At what pressure does the mean nearest-neighbour distance of WSi2 (I4/mmm) come to 2.584 Å (within 0.001 Å)? To find out, we ran PBEsol calculations in the unnamed plane-wave code. Only a fixed set of settings is available for runs, namely 0, 2, 4 and 6 GPa.

At 0 GPa, the first calculation gives 2.594 Å. Running 2 GPa next gives 2.589 Å. The choice of side comes from the fact that pressure usually brings the atoms closer together, and the value before it was too high. A linear estimate based on the last two runs lands at about 4.0 GPa. The run at the nearest setting, 4 GPa, gives 2.584 Å. The target of 2.584 Å is met within the tolerance, and the search ends here.